## Dependence of the uniaxial stress of TiAl (P4/mmm) on the strain along [100] under uniaxial stress

For TiAl (P4/mmm), the strain along [100] under uniaxial stress is varied until the calculated uniaxial stress equals 3.00 GPa within 0.30 GPa. All runs use PBE in the unnamed code. Calculations are available only at the settings -2, -1, +1 and +2 %.

The first run, at -2 %, gives -3.48 GPa.
It is established that more stretching needs more tensile stress. Since the value so far is too low, the search moved to +1 %, where the calculation gave 1.54 GPa.
From the last two runs, a linear estimate puts the target at roughly +1.9 %. At +2 %, the nearest setting available, the result is 2.83 GPa.
That result is within the tolerance, and the search is complete after three runs.